Among 10 crystals that contain tin, which one reaches a minimum direct gap of 2.559 eV within 0.090 eV? The minimum direct gap is calculated for a single candidate at a time, using HSE06@PBE in GPAW 26.7.0. The geometries were not relaxed in this step, but earlier with PBE+D3(BJ). Each candidate comes with a known mean atomic mass, as listed below.

```
candidate  structure  mean atomic mass (u)
SnCl4         I4/mmm                 52.10
PtSnS4          P2/m                 73.67
GeSnSe3S          Cm                 76.72
ZnSnO2        P2_1/m                 54.02
GeSnSe2S2         Cm                 68.90
ZnSnF6            Pm                 37.26
Sn3PbO4         Pmm2                 78.42
MoSnTeO8        P3m1                 42.75
ZnCdSn2O4       I4mm                 59.90
Hf2SnS6         C2/m                 74.23
```

Among crystals that contain tin, a higher mean atomic mass has mostly gone together with a smaller minimum direct gap in earlier results. This helps us decide which candidate to try.

We start with Hf2SnS6, which gives 2.262 eV. The result is below the target, so we pick a crystal with a lower mean atomic mass. GeSnSe2S2, at 68.90 u, gives 0.932 eV. GeSnSe2S2 takes us further from the target, which the rule of thumb does not predict. The mean atomic mass alone does not decide the outcome, so the search goes on. To bring the result up, we choose MoSnTeO8, whose mean atomic mass is lower at 42.75 u. The calculation gives 3.211 eV. Going by a linear estimate through the last two results, the target lies at a mean atomic mass near 50.23 u. Among the remaining crystals, SnCl4 is closest with 52.10 u, and it gives 2.618 eV. The value agrees with the target within the tolerance, and the search is complete after four runs.